Tuning the mean nearest-neighbour distance of AuPdSn6Bi2 (P2) by biaxial strain in the (100) plane

The question is at what biaxial strain in the (100) plane the mean nearest-neighbour distance of AuPdSn6Bi2 (P2) reaches 2.8481 Å, to within 0.0008 Å. It is answered by calculations with PET-MAD-S 1.6 in UPET 0.3.1. The set-up allows -2.4, -1.2, 0, +1.2 and +2.4 % only, so any answer has to come from one of these.

The first run, at +1.2 %, gives 2.8523 Å. Because stretching a crystal usually moves its atoms apart, and the current value is too high, -1.2 % is the setting to try next. It gives 2.8436 Å. By a linear estimate the target sits at about 0.0 %, so the next run is at the nearest available setting, 0 %. Result: 2.8484 Å. This meets the target of 2.8481 Å to within the tolerance, and the search ends.